Here the task is to find, among 10 crystals that contain tungsten, a crystal with a density of states near the Fermi level of 0.454 states/eV per atom, within 0.010 states/eV per atom. The density of states near the Fermi level is calculated in VASP 6.6.1 with LAK, candidate by candidate. The geometries come from an earlier relaxation with r2SCAN.

Below, each candidate is listed with its mean atomic mass, which is already known.

```
candidate  structure  mean atomic mass (u)
Al5W3           Pmmm                  85.8
W2Ge           P-31m                 146.8
Ti2W2SiGe       P4mm                  94.0
ZrTiW2C4        C2/m                  69.4
Zr4WC5          R-3m                  60.9
W5Mo3             P2                 150.9
W2Si           P-31m                 131.9
Al2FeCo4W       R-3m                  66.2
AlWCN           P3m1                  59.2
Nb2WCN2         Amm2                  68.3
```

Earlier results for crystals that contain tungsten show that those with a higher mean atomic mass mostly have a higher density of states near the Fermi level. This relation guides the choice among the candidates.

The first candidate is ZrTiW2C4, whose density of states near the Fermi level comes out as 0.292 states/eV per atom.

The value falls short of the target, so the search moves to a higher mean atomic mass, taking Ti2W2SiGe (94.0 u). Its result is 0.627 states/eV per atom.

A straight line through the last two results puts the target at a mean atomic mass of about 81.3 u. Among the crystals left, Al5W3 comes nearest, with 85.8 u, and it gives 0.450 states/eV per atom.

With this result the search is complete after three runs, and this crystal is the one sought.